Searching crystals that contain tin for a given minimum direct gap

The question here is which of 9 crystals that contain tin reaches a minimum direct gap of 0.92 eV, within 0.09 eV. Candidates are calculated one after the other with PBE, using VASP. For every candidate, the mean atomic mass is already known. It is given in the following table.

| candidate | structure | mean atomic mass (u) |
|---|---|---|
| Mg4HfSi2SnN8 | P1 | 35.17 |
| CaSc2SnO6 | R-3 | 34.47 |
| HfSi2SnO8 | Cmmm | 40.11 |
| Mg2GeSn2O8 | C2/m | 37.43 |
| SnS2 | P6_222 | 60.94 |
| SiSn3C4 | P-43m | 54.03 |
| Sr2TiSnO6 | Amm2 | 43.78 |
| BaCaSn2O6 | P4mm | 51.08 |
| SnSiO4 | F222 | 35.13 |

Within crystals that contain tin, previous results show an opposite trend between the two properties: as the mean atomic mass increases, the minimum direct gap mostly decreases. The next candidate is chosen with this in mind.

The first candidate is Mg2GeSn2O8, and its minimum direct gap comes out as 2.21 eV. The last result is too high, so a crystal with a higher mean atomic mass is next: BaCaSn2O6, whose mean atomic mass is 51.08 u. It gives 0.96 eV. This crystal fits the search, and no further candidates are needed.